The task is to find, among 11 crystals that contain sodium, the one with a density of 2.26 g/cm³ within 0.10 g/cm³. Calculations with PBE+D3 in CP2K treat the candidates one by one.

Each candidate comes with a known mean atomic mass, given below.

```
candidate    structure  mean atomic mass (u)
NaInCu2O4         Amm2                  41.1
NaBiO3             R-3                  56.0
NaInO           P4/mmm                  51.3
NaNO3             R-3c                  17.0
Na7LiSe4         P-43m                  40.3
Na4Te6CO         P-62m                  73.8
NaLiBrCl           R3m                  36.3
NaSb       zinc blende                  72.4
Na2CdCl4          Pbam                  42.9
NaSrP            P-62m                  47.2
Na3CuI4          P-43m                  80.0
```

In earlier results for crystals that contain sodium, the density is mostly higher when the mean atomic mass is higher. The candidates are chosen with this in mind.

NaLiBrCl comes first and gives 2.83 g/cm³.

Too high. A candidate with a lower mean atomic mass follows, namely NaNO3 at 17.0 u, and yields 2.23 g/cm³.

With this match, the search concludes after two runs.